Which of 11 crystals that contain zinc reaches a lattice thermal conductivity at 300 K of 13.02 W/(m K), within 0.60 W/(m K), is settled by calculation. With PET-OMat-S+D3(BJ) in UPET 0.3.1, the candidates are treated one at a time.

The following table gives, for each candidate, the transverse speed of sound obtained in earlier calculations.

```
candidate              transverse speed of sound (km/s)
ZnAgPS4 (I-4)                                      1.95
LiZnAs (half-Heusler)                              3.19
Zn2HgTe2Se (I-4m2)                                 1.74
Zn3CdO4 (P-4m2)                                    2.25
Zn3CdO4 (Pmm2)                                     2.36
CsZnSb (P-6m2)                                     1.89
Zn2BeS3 (R3m)                                      3.25
CsZnP (P-6m2)                                      2.15
Zn2HgSe2S (Imm2)                                   1.91
Zn2TeSe (I-42d)                                    2.08
Zn3BeSeS3 (R3m)                                    2.98
```

The choice is guided by what earlier results show for crystals that contain zinc: a higher transverse speed of sound usually comes with a higher lattice thermal conductivity at 300 K. First we calculate CsZnP, which gives 3.57 W/(m K). To bring the value up, we move to a higher transverse speed of sound and take Zn3BeSeS3, at 2.98 km/s. The calculation gives 17.38 W/(m K). Since the value is too high, the next candidate is Zn3CdO4 (Pmm2), with a lower transverse speed of sound of 2.36 km/s. Its result is 15.87 W/(m K). Too high. Following the rule of thumb, we choose Zn3CdO4 (P-4m2), whose transverse speed of sound of 2.25 km/s is lower, and find 14.90 W/(m K). After four runs, the search stops here with nothing found. Read together with the rule that guided the choice of candidates, the results place the transverse speed of sound of the wanted crystal between 2.15 km/s and 2.25 km/s. No candidate that remains untried has a transverse speed of sound in that interval, and the nearest value obtained was 14.90 W/(m K), for Zn3CdO4 (P-4m2).